## Picking one of the crystals of space group I-42d by its band gap

The goal is a band gap of 8.883 eV, within 0.100 eV. The candidates are 9 crystals of space group I-42d. We compute them one by one using G0W0@PBE in VASP 6.6.1. All structures had already been relaxed with PBE. The values here were calculated on those structures. For each candidate, the mean atomic mass is already known. Here it is:

```
candidate,mean atomic mass (u)
SiS2,31
MgSiP2,29
SiO2,20
BeGeAs2,58
SnS2,61
SiSe2,62
SiPbC2,65
LiPN2,16
GaAlN2,31
```

We can lean on earlier results for crystals of space group I-42d. In those, the band gap is mostly smaller where the mean atomic mass is higher. So we pick candidates with that in mind.

The first candidate is SnS2. Its band gap comes out at 3.054 eV.

Too low. We move to SiO2, whose mean atomic mass is lower at 20 u. That gives 8.848 eV.

This is close enough to 8.883 eV. So this crystal is the one we wanted.